Finding the pressure that gives ReSeS (P6_3mc) the wanted lattice parameter a

The goal is a lattice parameter a of 3.1128 Å, within 0.0020 Å, for ReSeS (P6_3mc). The setting to adjust is the pressure, and each run uses PBE+D3(BJ) in VASP. Runs can only be set up at the following settings: 0, 1, 2 and 3 GPa.

The search begins at 0 GPa, which gives 3.1313 Å. So far the result is too high, and it is known that pressure usually shortens the lattice parameters. The search therefore continues with 2 GPa and obtains 3.1073 Å.

With the target between the values at 0 GPa and 2 GPa, a run at 1 GPa, which lies between them, gives 3.1194 Å. No setting meets the tolerance. The target of 3.1128 Å lies between the results for 1 GPa and 2 GPa, two neighbouring settings, but neither is close enough. The closer one is 2 GPa, with 3.1073 Å. A straight line between the two results reaches 3.1128 Å at about 1.5 GPa.